Tuning the volume per atom of CdCuAgSiTe4 (I-4) by biaxial strain in the (001) plane

This section records a search for the biaxial strain in the (001) plane at which the volume per atom of CdCuAgSiTe4 (I-4) equals 28.719 Å³ to within 0.020 Å³. All runs used PBEsol in VASP. The answer has to come from runs at -0.8, 0, +0.8 and +1.6 %, as I cannot run at any other setting.

The first run, at 0 %, gives 28.878 Å³. So far the value is too high. Since stretching a crystal usually gives it more volume, I moved to -0.8 %, which gives 28.729 Å³. This is within the tolerance, so I ended the search here.